Among 12 crystals with the wurtzite structure, one with a band gap of 1.67 eV to within 0.09 eV is sought. Each candidate in turn is calculated with LDA in PySCF. The geometries come from an earlier relaxation with PBE.

Below, each candidate is listed with its mean atomic mass, which is already known.

| candidate | mean atomic mass (u) |
|---|---|
| SiC | 20.0 |
| InSi | 71.5 |
| PdS | 69.2 |
| CdTe | 120.0 |
| AlP | 29.0 |
| GaN | 41.9 |
| InSb | 118.3 |
| BN | 12.4 |
| GaP | 50.3 |
| AgTe | 117.7 |
| TaN | 97.5 |
| CdS | 72.2 |

The choice of candidates rests on earlier results for crystals with the wurtzite structure: in these, a higher mean atomic mass usually comes with a smaller band gap. The first candidate is InSi, whose band gap comes out as 0.00 eV. To raise the value, a crystal with a lower mean atomic mass is needed. SiC, with 20.0 u, gives 2.28 eV. A straight line through the last two results puts the target at a mean atomic mass of about 33.8 u. Among the crystals left, AlP comes nearest, with 29.0 u, and it gives 1.88 eV. A linear estimate from the last two results places the target near a mean atomic mass of 33.7 u. The closest remaining candidate is GaN, at 41.9 u, which yields 1.66 eV. This crystal meets the target, and the search ends after four runs.